# Worked solution: matching the mean nearest-neighbour distance of BN (zinc blende) by choice of share of N replaced by P

I want the share of N replaced by P at which BN (zinc blende) has a mean nearest-neighbour distance of 1.5472 Å, to within 0.0200 Å. To find it, I run PET-OMAD-S calculations in UPET. I can only carry out calculations at 0, 25, 50, 75 and 100 % and at no other setting.

The first run, at 50 %, gives 1.7302 Å.

The value is above the target. To learn which direction lowers it, I run a second point at 75 % and get 1.7807 Å.

That moved away from the target. I turn back and run at 25 %, which gives 1.6631 Å.

Since the last step helped but did not reach the target, I go further, to 0 %. The result is 1.5608 Å.

With this I have met the target of 1.5472 Å after four runs.